MACE-MPA-0 calculations in MACE are used to find the share of P replaced by N at which BP (rock salt) has a maximum zone-centre vibration frequency of 734.23 cm⁻¹, to within 20.00 cm⁻¹. The available settings are 0, 25, 50, 75 and 100 %, and no runs can be made at other values.

Run 1 at 0 % yields 377.03 cm⁻¹. First run at an extreme setting: the value is too low. All remaining settings lie on one side of it. Next is 25 %, with a result of 409.38 cm⁻¹.

Right direction, not far enough. Next at 75 %: 736.33 cm⁻¹. This meets the target within the tolerance, and no further runs are needed. Interpolated, the setting for exactly 734.23 cm⁻¹ is about 74.7 %.

Runs, in the order made:

```json
[
  {"share replaced (%)": 0, "max. vibration at Γ (cm⁻¹)": 377.03},
  {"share replaced (%)": 25, "max. vibration at Γ (cm⁻¹)": 409.38},
  {"share replaced (%)": 75, "max. vibration at Γ (cm⁻¹)": 736.33}
]
```